Which of 13 crystals that contain lead has a minimum direct gap of 0.385 eV, within 0.090 eV? The minimum direct gap is calculated with r2SCAN+rVV10 in VASP, one candidate at a time. The crystal structures were relaxed beforehand with rev-vdW-DF2, a different method from the one used for these values. For every candidate, the mean atomic mass is already available:

| candidate | mean atomic mass (u) |
|---|---|
| CdPbTe2 (P-3m1) | 143.70 |
| SrPbPI (R3m) | 113.17 |
| SnPbTeS (Pmn2_1) | 121.39 |
| PbS (Cmcm) | 119.63 |
| PbO (Pbcm) | 111.60 |
| MgCdPb2O4 (P4mm) | 76.89 |
| Pb4TeSe2S (Pm) | 143.30 |
| BePbSeS (P3m1) | 81.81 |
| Pb2SO (P-4m2) | 115.61 |
| PbBi2Se4 (R-3m) | 134.43 |
| Pb3SO6 (P2_1/m) | 74.97 |
| Pb8Se7S (Amm2) | 140.15 |
| BePb4Se4S (I4mm) | 118.58 |

Among crystals that contain lead, earlier results show that a higher mean atomic mass mostly goes with a smaller minimum direct gap. We use this to choose the next candidate. First, SnPbTeS is calculated, giving 0.929 eV. The result is too high, so the search moves to a higher mean atomic mass. For PbBi2Se4, with 134.43 u, the value is 0.576 eV. Drawing a straight line through the last two results gives a mean atomic mass of about 141.49 u. The closest remaining candidate is Pb8Se7S, at 140.15 u, which gives 0.540 eV. With the value above the target, CdPbTe2 is chosen for its higher mean atomic mass of 143.70 u. It yields 0.400 eV. Since the result lies within the tolerance, the search is over and this crystal is the one sought.